The question was which of these 11 crystals of space group Pmn2_1 has an effective hole mass of 0.66 mₑ, give or take 0.04 mₑ. I ran the candidates one by one with rev-vdW-DF2 in Quantum ESPRESSO.

The table lists the band gap of every candidate. These values come from earlier calculations.

```
candidate,band gap (eV)
SnPbTeSe,0.586
W2TeSe3,0.829
Mo2Se3S,0.805
GeO,1.220
Ge2NCl,0.873
SiSnSe2F2,1.175
SiSnS2F2,1.151
WMoO6,1.241
GeSnPCl,0.923
SiPbS2F2,1.583
Ge2NF,0.722
```

Earlier results help here. For crystals of space group Pmn2_1, those with a larger band gap mostly show a larger effective hole mass. So the band gap guides the search.

I started with SiPbS2F2, which gave 1.39 mₑ.

Too high. Next was SiSnS2F2, with a smaller band gap of 1.151 eV. The result was 1.19 mₑ.

That is too high, so I picked a crystal with a smaller band gap: W2TeSe3, at 0.829 eV. It gave 1.00 mₑ.

The result was above the target. So I went to a smaller band gap and chose SnPbTeSe (0.586 eV). That gave 0.23 mₑ.

Drawing a straight line through the last two points gives a band gap of roughly 0.722 eV. Ge2NF, at 0.722 eV, is the nearest one left. It gave 0.74 mₑ.

The search came up empty after five runs. For a target of 0.66 mₑ, the results and the search rule say the band gap should lie between 0.586 eV and 0.722 eV. No untried candidate does. Ge2NF was the closest, at 0.74 mₑ.